The task is to pick out, from 10 crystals of space group R32, a crystal whose band gap is 2.7 eV within 0.2 eV. Each candidate is calculated in turn with HSE06@PBE, using GPAW. The structures used here come from an earlier relaxation with PBE, not with the method used for these values.

The mean atomic mass of each candidate is already known and is listed below.

```
candidate  mean atomic mass (u)
CaHfS3                     62.9
NaLiTa2O6                  48.8
AlIn2BO6                   36.3
SrHfAl2O6                  41.6
Mg2SiCO6                   18.5
AlInS3                     47.6
MgAl2SnO6                  29.3
KBe2BO3F2                  17.1
ZnGeO3                     37.2
SiO2                       20.0
```

In earlier results for crystals of space group R32, the ones with a higher mean atomic mass were mostly the ones whose band gap was smaller, and that guided the order of the search.

1. Starting with SrHfAl2O6, the result was 5.5 eV.
2. The result lies above the target. The next candidate was CaHfS3, with a higher mean atomic mass of 62.9 u, and it gave 2.8 eV.

Since that is close enough to 2.7 eV, this crystal is the one the search was meant to find, and the search ends after two runs.